The aim is to find the share of Se replaced by S that brings the formation energy of PtSnSe4 (single layer) to -0.4836 eV/atom, within 0.0030 eV/atom. This is done by a sequence of calculations with r2SCAN in GPAW 26.7.0. The settings open to calculation are restricted to 0, 25, 50, 75 and 100 %.

The starting point is 25 %, for which -0.4530 eV/atom is found.

This exceeds the target, but one run alone does not reveal how the value responds to the setting. A second run at 50 % gives -0.4779 eV/atom.

The target has been approached but not reached, and the next run is accordingly made further on, at 75 %. The result is -0.4849 eV/atom.

The deviation from the target of -0.4836 eV/atom is within the tolerance, so the search stops here, after three runs in all.

The setting at which exactly -0.4836 eV/atom would be reached is estimated by interpolation between the runs as about 70.4 %.